A crystal of required longitudinal speed of sound, sought among crystals of space group P6_3/mmc

Among 9 crystals of space group P6_3/mmc, one is sought whose longitudinal speed of sound lies within 0.1 km/s of 5.5 km/s. The longitudinal speed of sound is obtained candidate by candidate from HSE06 calculations in the unnamed plane-wave code. Earlier calculations give the mean nearest-neighbour distance of every candidate, as set out in the following table.

| candidate | mean nearest-neighbour distance (Å) |
|---|---|
| Ta2Al3Pt | 2.63 |
| MgWN2 | 2.12 |
| Nb2Al3Pt | 2.61 |
| Al3Rh | 2.49 |
| Ta2Al3Ni | 2.57 |
| CdWN2 | 2.19 |
| ZnWN2 | 2.13 |
| YTaN2 | 2.26 |
| Nb2Al3Ni | 2.56 |

Earlier results for crystals of space group P6_3/mmc show that those with a larger mean nearest-neighbour distance mostly have a lower longitudinal speed of sound. This guides the choice of candidate.

YTaN2 is taken first. Its longitudinal speed of sound is 7.0 km/s. With the result above the target, Ta2Al3Pt follows, having a mean nearest-neighbour distance of 2.63 Å, which is larger. Its result is 5.5 km/s. The result falls within the tolerance of the target, so this is the crystal being sought.